The question here is at which strain along [111] under uniaxial stress the volume per atom of AlIr (CsCl type) reaches 13.164 Å³, within 0.010 Å³. We answer it with LDA calculations in VASP 6.6.1. We can run the calculation at -3, -2, -1 and 0 %, and at no other setting.

We start at 0 % and obtain 13.203 Å³.

The result so far is too high, and stretching a crystal usually gives it more volume. On that basis the search continues with -2 %, which returns 13.080 Å³.

A linear estimate from the last two runs puts the target near -0.6 %. We run at -1 %, the closest setting available, and get 13.142 Å³.

Neither -1 % nor 0 % gives a result within the tolerance, although the target of 13.164 Å³ lies between them and they are adjacent among the available settings. The closer of the two is -1 %, with 13.142 Å³. Drawing a straight line between their results gives an estimate of about -0.6 % for the target.

Below, the same runs are set out in a single table, in the order in which they were carried out.

```
strain (%),volume per atom (Å³)
0,13.203
-2,13.080
-1,13.142
```